At what share of N replaced by C does TaVN2 (Pmm2) reach a density of 10.282 g/cm³, to within 0.040 g/cm³? Calculations with PBE in VASP can settle this. You can't pick an arbitrary value here. Runs are possible only at 0, 25, 50, 75 and 100 %.

The run at 0 % is the starting point, and it yields 10.924 g/cm³.

Too high on the first try, and that try was already at one end of the range. So the remaining candidates all lie on one side, and the next run uses 25 %, giving 10.716 g/cm³.

Fitting a straight line to the last two runs suggests 77 %. The closest setting on offer is 75 %, and the result is 10.289 g/cm³.

The run at 75 % gives 10.289 g/cm³, which meets the target of 10.282 g/cm³. In all, that was three runs.